Picking out one of the crystals of space group R3 by its volume per atom

The aim is to find, among 12 crystals of space group R3, a crystal whose volume per atom is 13.782 Å³ to within 0.500 Å³. Each candidate is calculated in turn with PBEsol using VASP 6.6.1.

The table below gives the mean atomic mass of each candidate, which is already available.

\begin{tabular}{lr}
\hline
candidate & mean atomic mass (u) \\
\hline
Al2Ga5BiO12 & 40 \\
TiRu2PbO6 & 55 \\
Pd4Sb4TeSe3 & 106 \\
Gd2AlGaO6 & 51 \\
GaIn6As7 & 92 \\
MnRu3Ge4 & 81 \\
ZnCuSi2O6 & 28 \\
FeRuSb2O6 & 50 \\
AlBi3O6 & 75 \\
Mg2SiSnO6 & 29 \\
Zn2GePbO6 & 51 \\
Sc3InO6 & 35 \\
\hline
\end{tabular}

Among crystals of space group R3, earlier results indicate that a higher mean atomic mass usually goes with a larger volume per atom. That trend is used to guide the search. FeRuSb2O6 was calculated first and gives a volume per atom of 12.081 Å³. Being too low, this calls for a candidate with a mean atomic mass that is higher. TiRu2PbO6, at 55 u, gives 11.480 Å³. For TiRu2PbO6 the value went the wrong way despite the rule of thumb, which shows that the mean atomic mass alone does not decide the outcome. Even so, the search goes on. As the result lies below the target, the search continues with MnRu3Ge4, where the mean atomic mass is higher at 81 u, and obtains 13.846 Å³. Since this meets the target value 13.782 Å³, the search is finished.